### Search over biaxial strain in the (001) plane for a chosen in-plane stress of Si2Ge3Sn (Cc)

This search sought the biaxial strain in the (001) plane giving Si2Ge3Sn (Cc) an in-plane stress of 1.191 GPa, within 0.200 GPa. All runs used GFN1-xTB with tblite. Runs were possible only at -1.5, -0.75, +0.75 and +1.5 %.

At −0.75 %, the first run gave −1.090 GPa.

It is known that more stretching needs more tensile stress. Because the current value was too low, +0.75 % was chosen next. It gave 1.060 GPa. The tolerance was met at this point, and the search for 1.191 GPa was complete.